This part concerns V2N (P-31m). Using GFN1-xTB calculations in tblite 0.8.0, I search for the strain along [11-20] under uniaxial stress at which its uniaxial stress is -1.68 GPa, give or take 0.20 GPa. For this question I am limited to the settings -1, -0.5, +0.5 and +1 %, and I cannot place runs between them.

My first calculation was at +0.5 %. The result is 0.84 GPa.

The value so far was too high. Since more stretching needs more tensile stress, I moved to -0.5 %, on the side this points to, and obtained -0.87 GPa.

On a linear estimate through the last two runs, the target lies at about -0.97 %. I used -1 %, the nearest available, and obtained -1.71 GPa.

This meets the target within the tolerance, so I concluded the search after three runs.